**Finding the pressure that gives H4CSN2 (Pmc2_1) a chosen lattice parameter c**

At which pressure does H4CSN2 (Pmc2_1) have a lattice parameter c of 6.5227 Å, within 0.0400 Å? Calculations with r2SCAN+D3(BJ) in the unnamed code provide the answer. The calculations can only be run at the following settings: 0, 1, 2 and 4 GPa.

The search begins at 1 GPa, where the value is 6.9967 Å. Our current result is too high. We know from physics that pressure usually shortens the lattice parameters. This points to 2 GPa as the next setting, and the calculation gives 6.9326 Å.

That step was not large enough, although the direction was correct. At 4 GPa, further along, the result is 6.5448 Å. With this value inside the tolerance, the search is complete after three runs.